Selecting from elemental crystals by bulk modulus

We search 10 elemental crystals for one with a bulk modulus of 64.39 GPa to within 8.00 GPa. Candidates are calculated one after another using PET-OMAD-S in UPET.

Earlier calculations provide the volume per atom for every candidate. These values are collected below.

| candidate | volume per atom (Å³) |
|---|---|
| Pd (hcp) | 14.6 |
| S (Pm-3m) | 16.2 |
| Be (bcc) | 7.8 |
| Pb (hcp) | 30.0 |
| Be (hcp) | 7.8 |
| Pt (fcc) | 15.0 |
| Sb (Pm-3m) | 28.7 |
| Ge (R-3) | 20.4 |
| C (diamond) | 5.6 |
| Al (fcc) | 16.2 |

Earlier results for elemental crystals show that those with a larger volume per atom mostly have a lower bulk modulus. This tendency guides the choice among the candidates. A first calculation for Pd yields 195.70 GPa. Since the result is too high, the next candidate should have a larger volume per atom. We choose Ge, with 20.4 Å³, and obtain 58.43 GPa. This crystal matches the target of 64.39 GPa within the tolerance and is the one that was looked for.